Among 13 crystals that contain aluminium, which has a volume per atom of 16.9 Å³? We accept a deviation of 0.7 Å³. The volume per atom comes from WC calculations in GPAW, one candidate at a time.

The table gives the known mean atomic mass of each candidate.

```
candidate   structure  mean atomic mass (u)
Al2Ir          P4/mmm                 82.06
Mn3AlC          Pm-3m                 40.76
LiAlS2           P3m1                 24.51
AlGaBAs3         P3m1                 55.38
AlGaBi2         P-4m2                128.67
AlIn2Sb2P       I-4m2                 88.52
AlGaAsP          P3m1                 50.65
LaAlGe          P-6m2                 79.51
Al3GaTe2S4         Cm                 53.41
Mn2AlCo4Ge     P4/mmm                 55.65
GaAlAs2         P-4m2                 61.64
AlAg             Pmma                 67.43
GaAlSb2         P-4m2                 85.06
```

For crystals that contain aluminium, earlier results show that a higher mean atomic mass mostly goes with a larger volume per atom. This guides the choice.

Starting with AlIn2Sb2P, we obtain 29.3 Å³.

This lies above the target. We move to a lower mean atomic mass and pick Mn3AlC (40.76 u). It gives 10.7 Å³.

A linear estimate from the last two points gives a mean atomic mass of about 56.68 u. Of those left, Mn2AlCo4Ge comes nearest, with 55.65 u. It gives 11.3 Å³.

This lies below the target. We move to a higher mean atomic mass and pick LaAlGe (79.51 u). It gives 23.0 Å³.

With a straight line through the last two results, we expect the target near a mean atomic mass of 67.07 u. We take AlAg (67.43 u) and get 16.3 Å³.

So this crystal is the one. The search took five runs.